**Identifying a crystal with the required minimum direct gap among crystals that contain sulfur**

Calculations with TPSS in Quantum ESPRESSO are carried out on 13 crystals that contain sulfur, one at a time, to find one with a minimum direct gap of 2.368 eV, within 0.100 eV. The geometries were taken from an earlier relaxation carried out with PBEsol. The table below gives the known mean atomic mass of every candidate.

| candidate | structure | mean atomic mass (u) |
|---|---|---|
| CdZnS2 | Pm | 60 |
| Zr3HfS8 | P-4m2 | 59 |
| Zn6CdHgS8 | P3m1 | 60 |
| SrHfS3 | P4mm | 72 |
| Zn2CdHgS4 | Cm | 72 |
| CsAlS2 | Fd-3m | 56 |
| CdS | P3_121 | 72 |
| CdZnS2 | P3m1 | 60 |
| ZnS | P6_3mc | 49 |
| CdS | rock salt | 72 |
| Li6HS2Cl | C2 | 14 |
| MgZn6HgS8 | P3m1 | 55 |
| BeS | wurtzite | 21 |

Among crystals that contain sulfur, a higher mean atomic mass has mostly been found together with a smaller minimum direct gap in earlier results, and the search is directed accordingly.

The search begins with CdS (P3_121). Its minimum direct gap is calculated to be 1.200 eV. Since the result falls short of the target, the next candidate should have a lower mean atomic mass. MgZn6HgS8, at 55 u, is selected and yields 1.302 eV. As the result is too low, a candidate with a lower mean atomic mass is taken next. For ZnS (49 u), the calculation gives 2.428 eV. The target of 2.368 eV is met by ZnS, which gives 2.428 eV. In total, three runs were required.